The task is to find which of 12 films with (110) faces has an ionisation energy of 6.77 eV, within 0.09 eV. The ionisation energy is calculated for one candidate at a time, with PBEsol in Quantum ESPRESSO.

Earlier calculations supply the band gap. The table gives it for every candidate.

```
candidate      crystal structure                    film  band gap (eV)
LiCl(110)              rock salt                   7.2 Å            5.2
NaBr(110)              rock salt                   8.4 Å            3.7
SnO2(110)                 rutile                  13.5 Å            0.8
HfO2(110)                      –  11 Å, O at the surface            3.8
AlSb(110)                      –  9 Å, Sb at the surface            0.7
GaCuSe2(110)               I-42d                   5.9 Å            0.6
HgCdTe2(110)              Pmc2_1                  11.9 Å            0.7
InP(110)                       –   8 Å, P at the surface            1.3
AlP(110)             zinc blende                  11.6 Å            1.1
BeO(110)                P4_2/mnm                  14.7 Å            5.5
AgCl(110)              rock salt                  15.4 Å            0.8
Pb3TeSeS(110)               I4mm                   9.3 Å            0.7
```

The candidates are films with (110) faces. For such films with (110) faces, earlier results link a larger band gap with a higher ionisation energy in most cases. The choice relies on this link.

A first calculation for AlSb(110) gives 4.90 eV. The value falls short. A larger band gap should help. HfO2(110) has 3.8 eV and gives 5.71 eV. That is too low. The next candidate has a larger band gap. It is BeO(110), with a band gap of 5.5 eV. It gives 7.19 eV. Drawn straight through the last two results, the line meets the target near 5.0 eV in band gap. LiCl(110) comes nearest of the rest, at 5.2 eV. The value is 6.78 eV. The match is found. The search ends here, after four runs.